We search 15 crystals that contain gallium for one with a volume per atom of 23.710 Å³ to within 0.400 Å³, computing each candidate in turn with PBE+D3(BJ) in SIESTA. Each candidate's mean atomic mass, known in advance, is given in the table.

```
candidate        structure  mean atomic mass (u)
GaAlAs2             Pmn2_1                    62
Ga8SbP7                 Cm                    56
GaInAsP               Pmm2                    73
Ga2TeSe                R3m                    87
Ga2TeSe              P-3m1                    87
Ga4Se3S                 Cm                    68
Ga2CdTe4               I-4                   109
Al2GaIn3Se4S2           Cm                    71
GaAs           zinc blende                    72
AlGaIn2Sb2As2         Pmm2                    90
Ga2BiAs              P-4m2                   106
Ga3InO6                 R3                    42
SrGaSiH               P3m1                    47
GaSb              wurtzite                    96
Ga8TeSe6S               Cm                    74
```

Prior data on crystals that contain gallium link a higher mean atomic mass with a larger volume per atom in most cases. This relation directs the search.

First, Ga2TeSe (P-3m1) is calculated, yielding 27.768 Å³.

To lower the result, the search moves to a lower mean atomic mass with Al2GaIn3Se4S2 (71 u), which gives 25.764 Å³.

From a straight line through the latest two points, the target corresponds to a mean atomic mass of about 55 u. We calculate Ga8SbP7 (56 u), the closest match, and obtain 21.529 Å³.

The last two results, joined by a straight line, point to a mean atomic mass of roughly 64 u. GaAlAs2, with 62 u, is nearest among those left and returns 23.266 Å³.

A straight line through the last two results puts the target at a mean atomic mass of about 64 u. Of the remaining candidates, Ga4Se3S comes nearest (68 u) and gives 23.790 Å³.

This crystal meets the target of 23.710 Å³ within the tolerance, so the search stops here.